Using UPET at the PET-MAD-S 1.6 level, we search for the biaxial strain in the (001) plane at which the mean nearest-neighbour distance of ZrTi2Pb3O9 (Pmm2) equals 2.012 Å within 0.001 Å. The set of settings at which runs were possible comprises -1, 0, +1 and +2 % and no others.

An initial calculation at 0 % yields 2.017 Å.

The value obtained so far is too high. Since stretching a crystal usually moves its atoms apart, the next run used -1 %, which gave 2.012 Å. This value lies within the tolerance, and the search therefore ends after two runs.